Target: a volume per atom of 19.003 Å³ ± 0.030 Å³ for BaF2 (fluorite). Setting varied: biaxial strain in the (001) plane. Method: PBEsol, run in VASP. The accessible settings are limited to -3, -2, -1 and 0 %.

At -2 % the first run gives 18.800 Å³. -1 % is chosen next, because the value is too low and stretching a crystal usually gives it more volume. It gives 19.001 Å³. That is within the tolerance. The search stops here, after two runs.